This search covers 12 crystals of two elements. The target is a longitudinal speed of sound of 5.22 km/s, with a tolerance of 0.10 km/s, and I calculate the candidates singly with MACE-MPA-0 in MACE 0.3.16. Here are the known values of the mean nearest-neighbour distance for the candidates, taken from earlier calculations.

| candidate | mean nearest-neighbour distance (Å) |
|---|---|
| AlCu3 (Cu3Au type) | 2.6032 |
| La3Pb (Cu3Au type) | 3.5889 |
| NiRh2 (P-3m1) | 2.5940 |
| RuMo3 (Fm-3m) | 2.7021 |
| Ca3Au8 (Im-3m) | 2.8794 |
| ThC (rock salt) | 2.6712 |
| CoAg3 (R-3m) | 2.7789 |
| Ta3Pd (Pm-3n) | 2.6493 |
| Ni2Rh (CdI2 type) | 2.5231 |
| Ni2Cu3 (C2/m) | 2.5014 |
| LuS (rock salt) | 2.7017 |
| ScPt3 (Cu3Au type) | 2.8431 |

I used a trend from earlier results for crystals of two elements. Those with a larger mean nearest-neighbour distance mostly have a lower longitudinal speed of sound.

First I calculated CoAg3, and the longitudinal speed of sound is 3.82 km/s. The value is too low. So the next pick is Ni2Rh, whose mean nearest-neighbour distance is smaller, at 2.5231 Å. It gives 6.02 km/s. From a linear estimate over the last two runs, the mean nearest-neighbour distance should be about 2.6161 Å. The closest remaining candidate is AlCu3 at 2.6032 Å, which gives 5.19 km/s. This crystal meets the target of 5.22 km/s, and I stopped the search here.